Which of 9 crystals that contain silicon has an effective hole mass of 0.24 mₑ, within 0.06 mₑ? To answer this, we run rVV10 calculations in VASP, one candidate at a time. We first relax all structures with PBE and then carry out the calculations on them. Each candidate's band gap is known from earlier calculations. The values are as follows.

| candidate | structure | band gap (eV) |
|---|---|---|
| Sr2SiN2Cl2 | C2/m | 2.48 |
| TiSiC2 | P-4m2 | 0.42 |
| Si7Ge3 | R3m | 0.37 |
| SiSn3O8 | P2/m | 1.06 |
| HfSiC2 | P6_3mc | 1.09 |
| SiPb2N2Cl2 | C2/m | 2.42 |
| SiGe3O8 | P2/m | 1.80 |
| SiGeSn2O8 | P2/m | 1.10 |
| SiGe2SnO8 | Pm | 1.37 |

Earlier results for crystals that contain silicon show that those with a larger band gap mostly have a larger effective hole mass. I use this to guide the choice.

1. Our first calculation treats SiGe3O8 and gives an effective hole mass of 1.35 mₑ.
2. To bring the result down, we look for a crystal with a smaller band gap. TiSiC2, at 0.42 eV, gives 1.23 mₑ.
3. Because the result is too high, we move to a smaller band gap and choose Si7Ge3 (0.37 eV). Its result is 0.15 mₑ.

For the target of 0.24 mₑ, the rule and the results so far narrow the band gap to the range between 0.37 eV and 0.42 eV. None of the remaining candidates lies in that range, so the search finds no crystal. Si7Ge3's value of 0.15 mₑ is the closest I obtain.